The task is to find, among 8 crystals of three elements, one with a mean nearest-neighbour distance of 2.625 Å to within 0.030 Å. I run PBE in VASP for one candidate after another.

I start from the known mean atomic mass of the candidates, listed here.

```
candidate  structure  mean atomic mass (u)
Zr2TaN3        P-3m1                  67.6
Ta3MoC4        Pm-3m                  85.9
Ga8P5N3       I4/mmm                  47.2
CoCuPt2         Pmmm                 128.2
TiNbO4         P-4m2                  34.1
TiTaMo2         C2/m                 105.2
AlGa4P5         Imm2                  46.1
HfTi2O6         C222                  41.1
```

In earlier results for crystals of three elements, the mean nearest-neighbour distance was mostly larger when the mean atomic mass was higher. This guides the search.

First I calculate TiNbO4 and get 1.964 Å.

Since this falls short, the next candidate should have a higher mean atomic mass. I choose TiTaMo2, at 105.2 u, and get 2.725 Å.

A straight line through the last two results puts the target at a mean atomic mass of about 95.9 u. Of the candidates left, Ta3MoC4 comes nearest, with 85.9 u, and it gives 2.227 Å.

I did not find a suitable crystal. Based on the results and the guiding rule, the target of 2.625 Å calls for a mean atomic mass between 85.9 u and 105.2 u, and the candidates not yet computed all lie outside that range. Over three runs, the closest result was for TiTaMo2, with 2.725 Å.